Which of 14 crystals of the Cu3Au type that contain iridium has a product of resistivity and mean free path of 8.168 ×10⁻¹⁶ Ω m², within 0.200 ×10⁻¹⁶ Ω m²? To find out, the product of resistivity and mean free path is calculated for one candidate at a time with PBE in VASP 6.6.1.

Before the search begins, it helps to recall the volume per atom of each candidate, which earlier calculations have already provided. These values are given in the following table.

```
candidate  volume per atom (Å³)
ScIr3                     15.35
Pd3Ir                     14.99
Ir3Ru                     14.31
AgIr3                     15.17
PdIr3                     14.67
Co3Ir                     11.90
Pt3Ir                     15.33
Ag3Ir                     16.76
FeIr3                     14.01
TaIr3                     15.11
IrRu3                     13.97
PtIr3                     14.78
Rh3Ir                     14.14
ZrIr3                     15.73
```

Since earlier results for crystals of the Cu3Au type that contain iridium show that a larger volume per atom mostly goes with a larger product of resistivity and mean free path, the volume per atom of each candidate serves as a guide in choosing which one to try.

1. Our first calculation is for PtIr3, and it returns a product of resistivity and mean free path of 3.682 ×10⁻¹⁶ Ω m².
2. That result is too low, so a crystal with a larger volume per atom comes next: Ag3Ir, whose volume per atom is 16.76 Å³. It gives 8.771 ×10⁻¹⁶ Ω m².
3. Being above the target, the result points toward a smaller volume per atom, so we calculate ScIr3 (15.35 Å³) and find 6.246 ×10⁻¹⁶ Ω m².
4. Because the last value is too low, the next candidate should have a larger volume per atom. ZrIr3, at 15.73 Å³, is chosen and yields 8.141 ×10⁻¹⁶ Ω m².

This crystal is therefore the one the search was looking for.